The search covers 8 crystals that contain selenium. The target is a band gap of 1.554 eV with a tolerance of 0.100 eV, and each candidate is calculated singly with PBE+D3(BJ) in GPAW 26.7.0. The atomic positions and cell shapes had been optimised with PBEsol in advance. The mean atomic mass of each candidate needs no new calculation. It is given in the table below.

```
candidate	mean atomic mass (u)
ZnGa2Se4 (I-4)	74.39
Li4SeS (P4/mmm)	23.13
Cu3SbSe4 (I-42m)	78.54
In4TeSeS2 (Pm)	91.25
Li8SeS3 (Pm-3m)	19.22
Zn3CdHg2Se6 (Cm)	98.63
Cd2TeSe (P-4m2)	107.85
Cd4TeSe3 (P-43m)	101.77
```

In crystals that contain selenium, the band gap and the mean atomic mass have mostly varied in opposite directions in earlier results. The search relies on this tendency when choosing candidates. The first candidate is Zn3CdHg2Se6. Its band gap comes out as 0.261 eV. Since the result is too low, a candidate with a lower mean atomic mass is chosen. ZnGa2Se4 has a mean atomic mass of 74.39 u and gives 1.575 eV. This crystal meets the target of 1.554 eV within the tolerance. Two runs were needed in total.